Calculations with r2SCAN, run in VASP, are used here to find the share of Mn replaced by Sc that brings the density of Mn3AlC (Pm-3m) to 3.4 g/cm³ within 0.1 g/cm³. Not every setting is open to calculation. Runs can be carried out at 0, 33.3, 66.7, 83.3 and 100 % only.

To begin with, a calculation at 100 % yields 3.1 g/cm³. With the first run at a limit of the range and its value too low, the remaining candidates all lie on one side. Trying 66.7 % next gives 4.0 g/cm³. Drawing a straight line through the last two results points to roughly 89 %. The closest setting on offer, 83.3 %, yields 3.4 g/cm³. That meets the target within the tolerance, so no further runs are needed.

All the runs mentioned so far appear in the table below, listed in the order in which they were made.

| share replaced (%) | density (g/cm³) |
|---|---|
| 100 | 3.1 |
| 66.7 | 4.0 |
| 83.3 | 3.4 |